At which thickness of a film with (110) faces does the mean nearest-neighbour distance of Si (I4_1/amd) reach 2.456 Å? We allow a tolerance of 0.002 Å and find the answer with PET-OMat-S calculations in UPET. To answer this, we work with a short list of settings: 6.7, 11.8, 16.9 and 21.9 Å. No other settings can be used for the runs.

We begin at 6.7 Å. This first run gives 2.437 Å. A value that is too low at an extreme setting narrows the search a good deal: only the settings on one side are left. Following this, we move on to 16.9 Å. The calculation gives 2.464 Å. The target lies between the results at 6.7 Å and 16.9 Å, so the next run is at 11.8 Å, which lies between them. It gives 2.457 Å. That result lies within the tolerance, and we can stop here. The search took three runs.